For Ga3AlAs4 (Pmm2), we look for the biaxial strain in the (100) plane at which the minimum direct gap comes to 0.61 eV, within 0.01 eV. Each run is a calculation with PBE in GPAW. Calculations are available only at the following settings: -2, -1, 0, +1 and +2 %.

The first run, at 0 %, gives 0.52 eV. The value is too low. Since one run cannot tell us in which direction to move, we try a second setting, +1 %, and obtain 0.35 eV. The direction was wrong, so we go the other way, to -1 %. The result is 0.58 eV. We are closer now, though not yet there, so we go on in the same direction to -2 %. This gives 0.60 eV. This is within the tolerance of the target, so the search ends here.

The table below lists all of these runs in the order in which they were made.

```
strain (%)  minimum direct gap (eV)
0                              0.52
1                              0.35
-1                             0.58
-2                             0.60
```